Calculations with PBEsol in VASP were performed for one candidate at a time, in order to identify among 9 crystals that contain nitrogen one whose effective hole mass is 0.70 mₑ, within 0.01 mₑ. Earlier calculations have provided the minimum direct gap for each candidate. These values are given below.

| candidate | structure | minimum direct gap (eV) |
|---|---|---|
| YGaInN3 | C2/m | 0.89 |
| AlIn2B3N6 | P31m | 1.96 |
| YSc3AlInN6 | Pmm2 | 0.74 |
| Sc2Ga2InN5 | R-3m | 2.15 |
| Cs2LiIrC6N6 | Fm-3m | 5.60 |
| Sc4GaN5 | C2/m | 1.21 |
| GaAlN2 | C2 | 2.18 |
| Lu2ScInN4 | I-4m2 | 0.54 |
| ScGa2InN4 | R-3m | 1.83 |

The selection was guided by earlier results for crystals that contain nitrogen, in which a larger minimum direct gap is mostly accompanied by a larger effective hole mass.

A value of 0.34 mₑ was obtained for the first candidate, Lu2ScInN4.

This result is too low, so a candidate with a larger minimum direct gap was taken next: Sc4GaN5, with a minimum direct gap of 1.21 eV. It gave 0.43 mₑ.

A crystal with a larger minimum direct gap was needed after this low value, and AlIn2B3N6, at 1.96 eV, was calculated, giving 0.66 mₑ.

Drawing a straight line through the last two results gives a minimum direct gap of about 2.09 eV. Calculation of Sc2Ga2InN5, the nearest remaining candidate at 2.15 eV, yielded 0.70 mₑ.

With this, the sought crystal was found after four runs in total.